Among 15 films with (11-20) faces, one with a surface energy of 0.866 J/m², within 0.050 J/m², is sought. Each candidate gets a separate MACE-MPA-0+D3(BJ) calculation in MACE.

Earlier calculations give the mean nearest-neighbour distance of each candidate:

```
candidate         crystal structure    film  mean nearest-neighbour distance (Å)
CdSiN2(11-20)                   R3m   6.3 Å                                 1.82
Li2NbBiO6(11-20)                R-3   7.8 Å                                 1.96
MgO(11-20)                 wurtzite   9.9 Å                                 1.95
Sc6TeO12(11-20)                 R-3   9.2 Å                                 1.98
MgHgTeSe(11-20)                 R3m   6.7 Å                                 2.64
Al2SbAs(11-20)                 P3m1   4.2 Å                                 2.48
MgHgO2(11-20)                  P3m1  10.1 Å                                 2.01
GaInS3(11-20)                   R3c   6.4 Å                                 2.32
MgCdSeS(11-20)                 P3m1   4.2 Å                                 2.44
Mg4Te3Se(11-20)                P3m1   9.0 Å                                 2.66
AsP(11-20)                      R3m  16.3 Å                                 2.35
GaIn4As5(11-20)                 R3m   6.4 Å                                 2.57
ScAlGaN3(11-20)                P3m1   4.8 Å                                 1.89
ZnO(11-20)                 wurtzite   8.2 Å                                 1.95
LaAgO2(11-20)              P6_3/mmc   3.8 Å                                 2.10
```

Within films with (11-20) faces, earlier results indicate that the surface energy is mostly lower where the mean nearest-neighbour distance is larger. This guides which candidate comes next. Candidate one is AsP(11-20), at 0.771 J/m². Too low, so the search moves to a smaller mean nearest-neighbour distance and takes GaInS3(11-20) (2.32 Å), which yields 0.509 J/m². Contrary to the rule, the result for GaInS3(11-20) is further from the target. Other factors besides the mean nearest-neighbour distance play a part, and the search proceeds. A smaller mean nearest-neighbour distance should raise the result, so LaAgO2(11-20) (2.10 Å) follows and gives 0.855 J/m². This crystal is the one sought, and the search ends.